**Finding a crystal with a target minimum direct gap among crystals that contain oxygen**

Which of the 9 crystals that contain oxygen has a minimum direct gap within 0.080 eV of 3.122 eV? I calculated the candidates in turn with LDA, using Quantum ESPRESSO.

From earlier calculations, the volume per atom is already available for all candidates:

| candidate | volume per atom (Å³) |
|---|---|
| Sc2O3 (P-3m1) | 10.5 |
| ZnSiO3 (R-3) | 8.7 |
| InAgO2 (P6_3/mmc) | 14.1 |
| ZrTi3O8 (C2/m) | 10.7 |
| MgSnO3 (R-3) | 11.0 |
| Ta2O5 (Cmmm) | 13.5 |
| HfSnO4 (Cmmm) | 12.1 |
| SiPbO3 (cubic perovskite) | 9.9 |
| ZrSO (P2_13) | 14.9 |

The choice of the next candidate is guided by earlier results for crystals that contain oxygen, in which a larger volume per atom mostly coincided with a smaller minimum direct gap.

Starting with Sc2O3, the result is 3.898 eV.

That is too high, so the next candidate should have a larger volume per atom: HfSnO4, at 12.1 Å³. It gave 2.432 eV.

Draw a straight line through the last two points. It reaches the target at a volume per atom of roughly 11.3 Å³. MgSnO3, at 11.0 Å³, is the closest match left. It gives 3.084 eV.

This crystal is accordingly the one that was being looked for, and no further candidates need to be examined.